This entry searches 11 crystals of space group P4/mmm for a Young's modulus of 124 GPa within 10 GPa, calculating one candidate at a time by PET-OMAD-S in UPET. For each candidate, the table gives its volume per atom from earlier calculations.

| candidate | volume per atom (Å³) |
|---|---|
| TiMoC2 | 9.995 |
| Mg2GePBr3 | 22.852 |
| TiAlC2 | 9.828 |
| SrAgO2 | 14.504 |
| CaGe2Sn | 21.577 |
| Ag6AsP | 16.557 |
| Y6GaPbB2 | 24.288 |
| PdPt | 14.711 |
| CsSnI2Cl | 41.382 |
| SrCa2BiN | 24.413 |
| TaVC2 | 9.991 |

For crystals of space group P4/mmm, earlier results show that a lower Young's modulus mostly comes with a larger volume per atom. This guides my choice among the candidates.

TiAlC2 comes first and gives 225 GPa. To bring the value down I take Ag6AsP, whose volume per atom of 16.557 Å³ is larger. It yields 81 GPa. The linear estimate through the last two points is a volume per atom of 14.548 Å³. The nearest candidate still open is SrAgO2, with 14.504 Å³. The result is 122 GPa. The search is complete after three runs, since this is the crystal sought.